This record asks which of 16 crystals that contain indium has a band gap of 3.04 eV, to within 0.20 eV. The band gap is calculated for one candidate at a time with r2SCAN in GPAW. Before these calculations, all geometries had been optimised using LDA. For reference, the mean atomic mass of every candidate is given below.

| candidate | structure | mean atomic mass (u) |
|---|---|---|
| ScAlGaInO6 | R3 | 35.2 |
| Al3InN4 | Pm-3m | 31.5 |
| InIrBi | half-Heusler | 172.0 |
| NaInF4 | R-3m | 35.6 |
| GaInN2 | P-4m2 | 53.1 |
| GaInP2 | P-4m2 | 61.6 |
| Ga5InN6 | P-3m1 | 45.6 |
| ScGaIn2O6 | R3 | 44.0 |
| In2AsP | P-4m2 | 83.9 |
| InCuO2 | P6_3/mmc | 52.6 |
| ScInO3 | P6_3/mmc | 41.6 |
| In3AsPN | P3m1 | 77.4 |
| Ga5InSbN5 | P3m1 | 54.6 |
| AlGaIn4N6 | P3m1 | 53.3 |
| ScInN2 | Pmmn | 46.9 |
| AlGa2InO6 | R3 | 37.7 |

The choice was guided by earlier results for crystals that contain indium: where the mean atomic mass is higher, the band gap is mostly smaller.

NaInF4 is calculated first and gives 5.29 eV. To bring the value down, a candidate with a higher mean atomic mass is needed. In3AsPN, whose mean atomic mass is 77.4 u, gives 0.00 eV. Draw a straight line through the last two results. It reaches the target near a mean atomic mass of 53.4 u. The closest remaining candidate is AlGaIn4N6 (53.3 u), and it gives 0.70 eV. Too low. Moving to a lower mean atomic mass, the search takes AlGa2InO6, at 37.7 u, which returns 3.62 eV. On a linear estimate the target corresponds to a mean atomic mass of about 40.8 u. Among those left, ScInO3 lies closest with 41.6 u. Its result is 3.17 eV. The result lies within the tolerance, which makes this the crystal being looked for.